Which of 14 crystals that contain indium has an elastic constant C13 of 107.0 GPa, within 3.0 GPa? The elastic constant C13 is calculated for one candidate at a time with SevenNet-l3i5 in SevenNet 0.13.0. Before the search starts, the formation energy of the candidates is already available from earlier calculations. The values are collected here.

```
candidate             formation energy (eV/atom)
ScZn4InO7 (P6_3/mmc)                       -1.83
Ga3In2P5 (R3m)                             -0.31
Sc2AlInO6 (R3)                             -2.85
MgInHC (P4/mmm)                             0.53
InAuSe (P4/mmm)                             0.09
MgGa3InCdO8 (R3m)                          -1.80
HfTiInCuO6 (R3)                            -2.31
Sr5AlIn4 (P4/mmm)                          -0.35
Al2GaInSe6 (R3)                            -0.57
Y2Sc2InN5 (R3m)                            -1.39
In2SbAs (P3m1)                             -0.16
GaInSbP (R3m)                              -0.11
AlInCu3O6 (R3m)                            -1.23
In3AgAs2Se2 (P-4m2)                        -0.34
```

Earlier results for crystals that contain indium show that those with a higher formation energy mostly have a lower elastic constant C13. This guides the choice of the next candidate.

MgInHC is calculated first, and its elastic constant C13 is 52.5 GPa. Because the last result falls short of the target, Al2GaInSe6 is taken next for its lower formation energy of -0.57 eV/atom. Its result is 30.5 GPa. Al2GaInSe6 takes the value further from the target, not closer, which shows that the formation energy is only part of the picture. The search carries on. Since the value is too low, the next crystal should have a lower formation energy. The choice is HfTiInCuO6, at -2.31 eV/atom, and it yields 77.2 GPa. Since the value is too low, the next crystal should have a lower formation energy. The choice is Sc2AlInO6, at -2.85 eV/atom, and it yields 105.9 GPa. This crystal is the one that was looked for, so the search ends here.